Calculations with PBE in VASP are used to find the thickness of a hydrogen-capped film with (110) faces that brings the minimum direct gap of SiC (zinc blende) to 2.47 eV within 0.04 eV. Calculations are available only at the following settings: 6.2, 9.2, 12.3 and 15.4 Å.

An initial run is made at 12.3 Å and gives 1.82 eV. Since the result falls short of the target and the direction is not yet known, a further run is made at 9.2 Å, giving 2.03 eV. Moving in the same direction, a run is made at 6.2 Å, since the previous step fell short. It gives 2.46 eV. This meets the tolerance, and the search is complete after three runs.